Screening of crystals that contain oxygen for a target exciton binding energy

The task is to identify which of 15 crystals that contain oxygen has an exciton binding energy of 1.15 eV within 0.04 eV. Candidates are calculated one after another with HSE06+BSE, using VASP. Structural relaxation was carried out with r2SCAN before the calculations reported here. The following table lists the refractive index at 589 nm with excitons of the candidates as determined in earlier calculations.

| candidate | structure | refractive index at 589 nm, with excitons |
|---|---|---|
| KNbO3 | R3m | 2.332 |
| YNbO4 | C2/m | 2.117 |
| Sc2Si2O7 | C2/m | 1.907 |
| TiSi3O8 | C2/m | 2.049 |
| SnSiO4 | P312 | 1.689 |
| MgTi2PbO6 | Pmm2 | 2.291 |
| LiTaO3 | cubic perovskite | 2.290 |
| Ta2O5 | C2/c | 2.408 |
| VAlO4 | Cmcm | 2.107 |
| MoPbO4 | I4_1/a | 2.547 |
| BeO | wurtzite | 1.785 |
| AlPO4 | I-4 | 1.481 |
| CsAlC2O6 | R-3 | 1.694 |
| Sr2NbAlO6 | Fm-3m | 2.202 |
| VInO4 | Cmcm | 2.097 |

For crystals that contain oxygen, a higher refractive index at 589 nm with excitons has been found in earlier results to go mostly with a smaller exciton binding energy, and the selection was guided accordingly. The search is started with LiTaO3, which gives 0.40 eV. This result is too low, so a crystal with a lower refractive index at 589 nm with excitons is taken next: Sc2Si2O7, with a refractive index at 589 nm with excitons of 1.907. It gives 1.17 eV. As this value lies within the tolerance of the target, the search among the crystals was concluded with this candidate.